The question here is which of 9 crystals that contain vanadium has a formation energy of −2.3759 eV/atom, within 0.0800 eV/atom. The formation energy is calculated one candidate at a time with PBE in GPAW 26.7.0.

The table below gives the mean nearest-neighbour distance of the candidates, as obtained in earlier calculations.

```json
[
  {"candidate": "VWSi2", "structure": "Pmm2", "mean nearest-neighbour distance (Å)": 2.521},
  {"candidate": "Ti2TaVSi4", "structure": "Pmm2", "mean nearest-neighbour distance (Å)": 2.624},
  {"candidate": "KV2SbO8", "structure": "R-3", "mean nearest-neighbour distance (Å)": 1.851},
  {"candidate": "NbVB", "structure": "P3m1", "mean nearest-neighbour distance (Å)": 2.165},
  {"candidate": "Ti3Nb2VN6", "structure": "Amm2", "mean nearest-neighbour distance (Å)": 2.128},
  {"candidate": "Nb3V3GeSn", "structure": "Pmm2", "mean nearest-neighbour distance (Å)": 2.529},
  {"candidate": "NbVO5", "structure": "Pmc2_1", "mean nearest-neighbour distance (Å)": 1.774},
  {"candidate": "MgV2SiO8", "structure": "Amm2", "mean nearest-neighbour distance (Å)": 1.724},
  {"candidate": "TiVCu2", "structure": "Pmm2", "mean nearest-neighbour distance (Å)": 2.602}
]
```

The choice of candidates is guided by earlier results for crystals that contain vanadium, in which a larger mean nearest-neighbour distance mostly came with a higher formation energy.

The search begins with NbVB. Its calculated formation energy is −0.2034 eV/atom.

To bring the value down, we go to a smaller mean nearest-neighbour distance. The candidate NbVO5, at 1.774 Å, gives −2.4084 eV/atom.

This is the crystal that was looked for, so the search ends here.